## Target ionisation energy among films with (110) faces that contain selenium

Among 12 films with (110) faces that contain selenium, we search for one with an ionisation energy of 5.959 eV, within 0.070 eV. Candidates are calculated one at a time with PBE in GPAW.

Earlier calculations give the mean nearest-neighbour distance of each candidate, listed below.

| candidate | crystal structure | film | mean nearest-neighbour distance (Å) |
|---|---|---|---|
| InCuSe2(110) | I-42d | 8.3 Å | 2.444 |
| GeSe2(110) | I-42d | 15.0 Å | 2.354 |
| GaCuSe2(110) | I-42d | 10.0 Å | 2.405 |
| PbSe(110) | rock salt | 15.4 Å | 2.987 |
| NaAgSe(110) | – | 10 Å, Ag at the surface | 2.779 |
| GaAgSe2(110) | I-42d | 4.3 Å | 2.426 |
| InAgSe2(110) | I-42d | 10.9 Å | 2.599 |
| GePbSe2(110) | P4/mmm | 11.9 Å | 2.709 |
| BaSe(110) | rock salt | 9.4 Å | 3.175 |
| BeSe(110) | zinc blende | 20.1 Å | 2.224 |
| MgSe(110) | zinc blende | 4.2 Å | 2.511 |
| Hg3TeSe2(110) | – | 7 Å, Se at the surface | 2.727 |

In films with (110) faces that contain selenium, earlier results link a larger mean nearest-neighbour distance mostly to a lower ionisation energy. This trend guides which candidate comes next.

The first candidate is GePbSe2(110), with an ionisation energy of 4.452 eV.

The value is below the target. A candidate with a smaller mean nearest-neighbour distance, BeSe(110) at 2.224 Å, gives 5.918 eV.

With the target of 5.959 eV met within tolerance, this crystal ends the search. In total, two runs were made.